For GaInSe2 (P6_3mc), the number of layers required for a band gap of 0.74 eV within 0.05 eV is located by successive PBE+D3(BJ) runs in VASP. Calculations are available only at the following settings: 1, 2, 3 and 4 layers.

The first run, at 1 layer, gives 1.60 eV. An extreme setting was tried first. Its result was too high, which leaves only the settings on one side of it. Of these, 2 layers is run next and gives 1.04 eV. Proceeding in the same direction to 3 layers gives 0.77 eV. This agrees with the target within the tolerance. The search ends after three runs.